This search targets a longitudinal speed of sound of 5.933 km/s (within 0.200 km/s) among 15 crystals of three elements. I calculate candidates one by one with PBEsol in VASP. From earlier calculations, I have the following values of mean nearest-neighbour distance for the candidates.

```
candidate         structure  mean nearest-neighbour distance (Å)
NbV2Si6                C222                               2.4877
LuNiP          half-Heusler                               2.5080
MgHfO3                  R32                               2.0440
SrCa2As2              P-3m1                               2.9698
MgSn3S4               Pm-3m                               2.8185
CdAsP            I2_12_12_1                               2.4203
YClO                 P4/nmm                               2.4890
KZn4As3              P4/mmm                               2.6348
Ru4Si3Ge                 R3                               2.3962
LuHgSn         half-Heusler                               2.9360
Si7PbC8                  Pm                               1.8980
KCaF3      cubic perovskite                               2.3889
ScAuO2             P6_3/mmc                               2.0492
NaLi3H4               Pm-3m                               2.1241
Hf2TaC3               P-3m1                               2.2604
```

Earlier results for crystals of three elements show that those with a larger mean nearest-neighbour distance mostly have a lower longitudinal speed of sound. I use this trend to guide the choice of the next candidate.

KZn4As3 is calculated first and gives 3.395 km/s. With the result below the target, I move to Hf2TaC3, whose mean nearest-neighbour distance of 2.2604 Å is smaller. The calculation gives 6.496 km/s. The last two results, joined by a straight line, place the target at a mean nearest-neighbour distance of roughly 2.3284 Å. I take KCaF3, whose mean nearest-neighbour distance of 2.3889 Å is closest, and obtain 5.813 km/s. I therefore take this crystal as the one I was looking for, since its result meets the target within the tolerance. In total I made three runs.